### Tuning Ba3TiO5 (I4/mcm) to a wanted density by varying the pressure

The question is at which pressure the density of Ba3TiO5 (I4/mcm) reaches 6.6 g/cm³, within 0.1 g/cm³. I answered it with rigid-ion Morse calculations in LAMMPS. Only the following settings are available for the runs: 0, 4, 8 and 16 GPa.

At 0 GPa the result is 5.5 g/cm³.

At this point the result is too low. The physics helps here: pressure raises the density. So 8 GPa is the sensible next step, and it returns 6.2 g/cm³.

A straight line through the last two runs reaches the target at about 12.6 GPa. The nearest available setting is 16 GPa, which gives 6.6 g/cm³.

That is within the tolerance, so the search stops here.